The density of GaS (R-3m) should come to 4.00 g/cm³, within 0.02 g/cm³. I searched for the biaxial strain in the (0001) plane that does this, using SevenNet-0+D3(BJ) in SevenNet. The calculations can only be done at -2.4, -1.2, 0, +1.2 and +2.4 %, so those are the values to pick from.

The first run, at 0 %, gave 3.90 g/cm³.

So far the value is too low. Since stretching a crystal usually lowers its density, the next setting should be −1.2 %. It gives 3.99 g/cm³.

This lies within the tolerance of the target. The search took two runs.